The aim is a band gap of 2.285 eV, within 0.200 eV, among 9 crystals that contain calcium. Each candidate gets its own GLLB-SC calculation in GPAW 26.7.0. No relaxation was part of these runs. The structures had already been relaxed with PBEsol.

Below, each candidate with its mean atomic mass, which is known beforehand.

| candidate | structure | mean atomic mass (u) |
|---|---|---|
| CaHf2PbO6 | P4/mmm | 70.0 |
| CaTi2PbO6 | Pmm2 | 43.9 |
| BaCaTi2O6 | P4/mmm | 36.9 |
| Ca3CdI2N2 | Cmm2 | 64.3 |
| K2CaC2O6 | R-3m | 21.7 |
| SrCaSi | Pnma | 51.9 |
| CaMoO4 | I4_1/a | 33.3 |
| CaLiAlF6 | P-31c | 20.9 |
| Sr2CaMoO6 | Fm-3m | 40.7 |

Previous data on crystals that contain calcium link a higher mean atomic mass to a smaller band gap in most cases, and that steers which candidate comes next.

1. For CaTi2PbO6, the first candidate, the calculated band gap is 4.220 eV.
2. Above target, so the next pick is Ca3CdI2N2, whose mean atomic mass, 64.3 u, is higher. Result: 2.211 eV.

Ca3CdI2N2 meets the target with 2.211 eV, after two runs.